The volume per atom of crystals that contain aluminium: locating a crystal with a wanted value

The task is to find which of 13 crystals that contain aluminium has a volume per atom of 23.7 Å³, within 0.6 Å³. For this, the volume per atom of one candidate after another is calculated with PET-OMAD-S, using UPET.

The table below gives the known mean atomic mass of all candidates.

| candidate | structure | mean atomic mass (u) |
|---|---|---|
| Ti2AlGa | Pmmm | 48.1 |
| AlGaIn2Sb4 | P3m1 | 101.7 |
| AlGaSbAs | R3m | 73.3 |
| Al2Ga3AsN4 | R3m | 39.4 |
| Al2Ga6AsP7 | P3m1 | 47.8 |
| Al3GaO6 | R3 | 24.7 |
| Al3Ag | R-3m | 47.2 |
| Sc2AlInN4 | P2/m | 36.0 |
| YScAl2As4 | R-3m | 60.9 |
| Sc4AlN5 | I4/mmm | 27.7 |
| AlGa2SbAs2 | Pmn2_1 | 73.0 |
| Al2W2SO7 | Imm2 | 47.1 |
| Al2Cu | P4/mmm | 39.2 |

In earlier results for crystals that contain aluminium, crystals with a higher mean atomic mass mostly showed a larger volume per atom. Candidates are therefore picked with this trend in mind.

To begin with, the volume per atom of Al2W2SO7 is calculated. It is 11.1 Å³. This result is too low, so a crystal with a higher mean atomic mass is chosen next: AlGaSbAs, whose mean atomic mass is 73.3 u. It gives 25.6 Å³. By a linear estimate through the last two points, a mean atomic mass of about 69.9 u would be needed. Of the candidates not yet calculated, AlGa2SbAs2 comes nearest, at 73.0 u, and its result is 24.6 Å³. The result lies above the target. For this reason YScAl2As4 is taken next, as its mean atomic mass is lower (60.9 u). A value of 19.9 Å³ is obtained. The search ends without a match. From the results obtained so far and the rule used to guide the search, the wanted crystal is expected to have a mean atomic mass between 60.9 u and 73.0 u, but none of the untried candidates falls in that range. The closest result, 24.6 Å³, was obtained for AlGa2SbAs2.